A search among crystals that contain nitrogen for a chosen formation energy

My question here is which of 8 crystals that contain nitrogen reaches a formation energy of 0.33 eV/atom, with a tolerance of 0.04 eV/atom. I answered it by calculating candidates one after another with PBE+D3(BJ) in ABINIT.

For each candidate the mean atomic mass is already known. It is listed in the following table.

| candidate | structure | mean atomic mass (u) |
|---|---|---|
| ZnSiN2 | P-6m2 | 30.4 |
| GaB3Sb2N2 | Cm | 46.7 |
| B2PN | P-6m2 | 16.7 |
| InB3P2N2 | P2_1/m | 29.7 |
| Al3InB4N8 | Pmm2 | 21.9 |
| ZnGeN2 | P-6m2 | 41.5 |
| ZnSnN2 | P-6m2 | 53.0 |
| Al2B4PN5 | P-3m1 | 16.5 |

For crystals that contain nitrogen, previous results indicate that the formation energy is mostly higher when the mean atomic mass is higher. This tells me which candidate to take next.

1. The first candidate is Al2B4PN5, with a formation energy of -0.29 eV/atom.
2. This is too low, so I turned to a crystal with a higher mean atomic mass: ZnGeN2, whose mean atomic mass is 41.5 u. It gives 0.65 eV/atom.
3. From the last two results, a linear estimate gives a mean atomic mass of about 33.0 u for the target. The candidate left with the closest mean atomic mass is ZnSiN2 (30.4 u), and it gives 0.34 eV/atom.

This crystal is the one sought, and three runs were enough to find it.